A target Young's modulus among crystals of space group R3c

There are 8 crystals of space group R3c to choose from. We want one whose Young's modulus is 217 GPa, within 5 GPa, and we calculate one candidate at a time with PBEsol in the unnamed code. Before we begin, it helps to see what is known. Earlier calculations give the following volumes per atom for the candidates.

```
candidate  volume per atom (Å³)
ScInO3                     12.1
MgSiO3                      8.4
LuYO3                      13.8
ScAlO3                      9.7
MgHfO3                     11.3
ScGaO3                     10.6
NaNbO3                     11.9
AlGaO3                      9.1
```

We can make use of earlier results for crystals of space group R3c. In those, the volume per atom and the Young's modulus mostly move in opposite directions, so a larger volume per atom points to a lower Young's modulus.

We start the search with MgSiO3 and obtain 365 GPa. Too high. To bring the value down, we move to a larger volume per atom. The next candidate is NaNbO3 with 11.9 Å³, and it gives 137 GPa. Following the straight line through the last two results leads to a volume per atom near 10.7 Å³. The best match left is ScGaO3, at 10.6 Å³. Its value is 205 GPa. Too low. To bring the value up, we move to a smaller volume per atom. The next candidate is ScAlO3 with 9.7 Å³, and it gives 262 GPa. The search ends here without a match. Judging by the results so far and the rule that guided the search, the wanted crystal should have a volume per atom between 9.7 Å³ and 10.6 Å³. None of the untried candidates falls in that range. The closest result came from ScGaO3, at 205 GPa.